The task: find, among 13 films with (11-20) faces, a crystal whose ionisation energy comes within 0.070 eV of 6.226 eV. VASP 6.6.1 computes one candidate after the other with PBE.

Earlier work has calculated the band gap for all candidates. The table lists them.

| candidate | crystal structure | film | band gap (eV) |
|---|---|---|---|
| GaInSbP(11-20) | P3m1 | 4.3 Å | 1.432 |
| MgZrO3(11-20) | R3c | 5.3 Å | 4.137 |
| CsRbF2(11-20) | R-3m | 4.2 Å | 4.431 |
| In5As2P2N(11-20) | R3m | 8.3 Å | 0.717 |
| SrTiNi2Sb2(11-20) | R3m | 4.3 Å | 0.391 |
| In2SbP(11-20) | R3m | 4.4 Å | 1.453 |
| MgZnSeS(11-20) | P3m1 | 4.0 Å | 3.103 |
| KSbO3(11-20) | R-3 | 8.2 Å | 2.148 |
| AlInCdO4(11-20) | R3m | 5.0 Å | 0.871 |
| Al3AsP2(11-20) | P3m1 | 5.9 Å | 0.386 |
| Al2CuAgO4(11-20) | P-6m2 | 4.4 Å | 0.956 |
| Si3SnC4(11-20) | P3m1 | 8.1 Å | 0.284 |
| CdZnS2(11-20) | R3m | 4.0 Å | 2.397 |

Earlier data on films with (11-20) faces suggest that the band gap and the ionisation energy rise together: a larger band gap mostly comes with a higher ionisation energy. The choice of candidates follows this.

1. For AlInCdO4(11-20), the first candidate, the calculation returns 5.594 eV.
2. To raise the value, we try KSbO3(11-20), with a band gap of 2.148 eV, which is larger. It returns 6.211 eV.

That matches the target of 6.226 eV, and the search ends after two runs.